Adjusting the minimum direct gap of BaO2 (I4/mmm) by thickness of a film with (001) faces

This section follows a search for the thickness of a film with (001) faces at which the minimum direct gap of BaO2 (I4/mmm) equals 2.62 eV within 0.01 eV, using optB86b-vdW in VASP. The atomic positions and cell shapes had already been relaxed with r2SCAN before the present calculations. We cannot choose the setting freely, because runs are possible only at 6.8, 10.1, 13.5 and 16.9 Å.

A first calculation at 13.5 Å yields 2.42 eV. We are below the target, and with only one run the way forward is not clear. At 6.8 Å the value is 2.63 eV. With this value inside the tolerance, the search is complete after two runs.